## Looking through crystals that contain nitrogen for a given band gap

This section describes a search among 10 crystals that contain nitrogen for a band gap of 0.85 eV, allowing 0.03 eV. Candidates are calculated one at a time with PBE+D3(BJ) in Quantum ESPRESSO 7.5. These calculations start from structures relaxed with PBEsol, not with the method used for the properties themselves. The mean atomic mass of each candidate is already known and is listed in the table below.

```
candidate    structure  mean atomic mass (u)
B4P3N           P6_3mc                  18.8
Al2GaSb2N         P3m1                  63.5
Ga4AsPN2         P-42m                  51.6
B2PN            Pmc2_1                  16.7
AlGa2In3N6        P3m1                  49.6
Cs2K2NCl            Pm                  65.6
In3Au3Sb2N2       P4mm                 120.7
Al3InAsN3         P3m1                  39.1
B4PN3             Pmm2                  14.5
Si3N4            I-43d                  20.0
```

For crystals that contain nitrogen, earlier results indicate that the band gap is mostly smaller where the mean atomic mass is higher. The choice of candidates follows this trend. For Al2GaSb2N, the first candidate, the calculation yields 0.00 eV. We are below the target, so a crystal with a lower mean atomic mass comes next. For Al3InAsN3, with 39.1 u, the value is 0.00 eV. The result lies below the target, and we therefore turn to a crystal with a lower mean atomic mass: B2PN, whose mean atomic mass is 16.7 u. It gives 0.87 eV. This crystal therefore meets the target of 0.85 eV within the tolerance, and the search ends after three runs.